Calculations with PBEsol in the unnamed code were used to find the share of In replaced by Y at which In2O3 (Pbcn) has a formation energy of -3.08 eV/atom, within 0.10 eV/atom. The calculations are limited to 0, 25, 62.5, 75 and 100 %.

The initial run at 0 % resulted in -1.61 eV/atom. Starting at the limit of the range, the first run gave too high a value. The remaining settings all lie on one side of it. Of these, 25 % comes next. Its run gives -2.10 eV/atom.

From the last two runs, a linear estimate puts the target at about 75 %. The run at the nearest setting, 75 %, yielded -3.08 eV/atom. This lies within the tolerance of the target value. No further runs are needed.